### Search among crystals of four elements for a crystal with a given effective hole mass

Which of 10 crystals of four elements has an effective hole mass of 0.44 mₑ, within 0.10 mₑ? I calculate the effective hole mass candidate by candidate with PBE in GPAW.

Before starting, I collect the known minimum direct gap of each candidate from earlier calculations in a table.

| candidate | structure | minimum direct gap (eV) |
|---|---|---|
| Li4SiGeTe6 | Cm | 1.1 |
| YInSi2O7 | C2 | 3.5 |
| NaYZr2O6 | Amm2 | 3.9 |
| Rb2SrPbBr6 | P2_1/c | 2.6 |
| ZnCd3Te2Se2 | Cmm2 | 0.5 |
| BaNbAsO6 | P312 | 2.0 |
| CsRbGe2Br6 | P4/mmm | 0.7 |
| HfZn2GeO6 | R3 | 2.8 |
| NaMn2InTe4 | I-42m | 1.4 |
| Ti2NiPtSn2 | R3m | 1.0 |

In earlier results for crystals of four elements, the ones with a larger minimum direct gap have mostly shown a larger effective hole mass. This guides which candidate I try next. I begin with NaYZr2O6 and obtain an effective hole mass of 1.77 mₑ. The last value is too high. I continue with Rb2SrPbBr6, whose minimum direct gap of 2.6 eV is smaller, and get 0.50 mₑ. This crystal is the one I was looking for, so the search ends here.